The task is to find, among 13 crystals that contain indium, one with a Young's modulus of 65 GPa within 6 GPa. Each candidate is calculated in turn with PET-OMat-S in UPET 0.3.1.

The mean nearest-neighbour distance of each candidate is known from earlier calculations:

\begin{tabular}{lr}
\hline
candidate & mean nearest-neighbour distance (Å) \\
\hline
In2AsP (I-42d) & 2.610 \\
Sc3Al3In2N8 (Pm) & 1.990 \\
Al4GaIn3 (Pm) & 2.886 \\
AlIn5N6 (P31m) & 2.063 \\
In5C3N (P6\_3mc) & 2.218 \\
Sc4AlInN6 (C2) & 2.184 \\
In4SbAsP2 (C2) & 2.644 \\
In2Ni2Pd (P3m1) & 2.561 \\
AlGaIn2Sb2As2 (Pm) & 2.607 \\
In2CuAu (P-3m1) & 2.698 \\
YAl3Ga3InN8 (Pm) & 1.956 \\
Al3In2Bi5 (R3m) & 2.825 \\
GaIn5P6 (Pm) & 2.512 \\
\hline
\end{tabular}

Among crystals that contain indium, a larger mean nearest-neighbour distance has mostly gone with a lower Young's modulus in earlier results, so the search uses this as a guide.

For In5C3N, the first candidate, the calculation gives 125 GPa.

To bring the value down, In2Ni2Pd is taken next, since its mean nearest-neighbour distance is larger (2.561 Å). The result is 85 GPa.

The straight line through the last two points meets the target at a mean nearest-neighbour distance near 2.732 Å. The candidate closest to this is In2CuAu (2.698 Å): 39 GPa.

From the last two results, a linear estimate points to a mean nearest-neighbour distance of about 2.621 Å. Of the remaining crystals, In2AsP, at 2.610 Å, is nearest. It gives 73 GPa.

By a linear estimate from the last two results, the target lies at a mean nearest-neighbour distance near 2.631 Å. Closest among the rest is In4SbAsP2, at 2.644 Å, which gives 63 GPa.

That matches the target of 65 GPa, and the search stops after five runs.